Which of 14 crystals of space group Imm2 has a maximum zone-centre phonon frequency without LO shift of 559.27 cm⁻¹, within 20.00 cm⁻¹? We calculate the maximum zone-centre phonon frequency without LO shift with PET-MAD-S 1.6 in UPET, one candidate at a time.

Earlier calculations give the bulk modulus of each candidate:

| candidate | bulk modulus (GPa) |
|---|---|
| HfTi4CN4 | 246.46 |
| Hg3Te2Se | 40.51 |
| GaIn2N3 | 151.47 |
| GaIn2As2N | 78.92 |
| Al5As3P2 | 72.10 |
| Si7GeSn2 | 73.33 |
| ZrHfTiN3 | 224.10 |
| Si4GeC5 | 200.53 |
| Ga3Sb2As | 53.39 |
| Mg2Zn3Te4Se | 43.52 |
| TaNbCN | 258.85 |
| Au2SnTe3 | 49.41 |
| InB2Sb3 | 73.97 |
| TaNb2CN2 | 282.68 |

Earlier results for crystals of space group Imm2 show that those with a higher bulk modulus mostly have a higher maximum zone-centre phonon frequency without LO shift. We use this to guide the choice.

1. We start with HfTi4CN4, whose maximum zone-centre phonon frequency without LO shift comes out at 597.82 cm⁻¹.
2. The value is too high. Next comes ZrHfTiN3, whose bulk modulus of 224.10 GPa is lower, and it gives 548.83 cm⁻¹.

This is the crystal we are looking for, so the search stops here.